The pressure at which ScNbO4 (P-4m2) reaches a target change in volume per atom

At which pressure does the change in volume per atom of ScNbO4 (P-4m2) reach -8.52 %, within 0.40 %? PBE calculations in Quantum ESPRESSO answer this. Runs are possible at 5, 10, 15 and 20 GPa, and at no other setting.

The first run, at 15 GPa, gives -7.40 %.
This exceeds the target, and one point cannot tell the direction. A second run at 10 GPa gives -5.29 %.
A linear estimate puts the target at about 17.7 GPa. The closest available setting is 20 GPa, which yields -9.25 %.
We find no setting that satisfies the tolerance. The target -8.52 % falls between the results of the adjacent settings 15 GPa and 20 GPa. The nearer one is 20 GPa, at -9.25 %, and a straight line through both results crosses the target at about 18.0 GPa.